Dependence of the in-plane stress of GaInSeS (P-6m2) on biaxial strain in the (0001) plane

The aim was to find the biaxial strain in the (0001) plane for which the in-plane stress of GaInSeS (P-6m2) equals 1.09 GPa within 0.20 GPa. All runs used PET-MAD-S 1.6+D3(BJ) in UPET. Calculations are available only at the following settings: -2, -1, +1 and +2 %.

The search started at +2 % with a result of 1.98 GPa. It is known that more stretching needs more tensile stress. As the value so far was too high, the search moved to +1 %, where the result was 1.03 GPa. At +1 %, the result of 1.03 GPa lies within the tolerance, and the search ends after two runs.